### Finding the pressure that gives K3W4O12 (Im-3m) a chosen change in volume per atom

Using PBEsol in the unnamed code, we vary the pressure for K3W4O12 (Im-3m) until its change in volume per atom comes to -5.884 %, within 0.200 %. The set of possible settings is limited to 4, 8, 12 and 16 GPa.

The search begins with a run at 12 GPa, which gives -4.637 %.

The value is above the target. Since one run gives no direction, we try 4 GPa next, which gives -1.679 %.

A straight line through the last two runs reaches the target at about 15.4 GPa. The nearest available setting is 16 GPa, which gives -5.952 %.

This meets the target of -5.884 % within the tolerance, so no further runs are needed. In total the search took three runs.